The question here: at what strain along [010] under uniaxial stress does the density of states near the Fermi level of HfTiMo2 (P2/m) reach 1.084 states/eV per atom, within 0.006 states/eV per atom? We answer it with PBEsol calculations in GPAW. Keep in mind that the runs are limited to -1.6, -0.8, 0, +0.8 and +1.6 %.

We start at 0 % and get 1.098 states/eV per atom. That is too high, and one run cannot tell us which way to go, so we try +1.6 % next. It gives 1.168 states/eV per atom. The value moved away from the target, so the next run is at -0.8 %, in the opposite direction, giving 1.068 states/eV per atom. The results for the neighbouring settings -0.8 % and 0 % bracket 1.084 states/eV per atom, but both fall outside the tolerance. The nearest is 0 %, at 1.098 states/eV per atom. If we interpolate in a straight line, the target sits at about -0.37 %.

All runs so far, listed in the order they were done:

\begin{tabular}{lr}
\hline
strain (\%) & DOS within 0.2 eV of the Fermi level (states/eV per atom) \\
\hline
0 & 1.098 \\
1.6 & 1.168 \\
-0.8 & 1.068 \\
\hline
\end{tabular}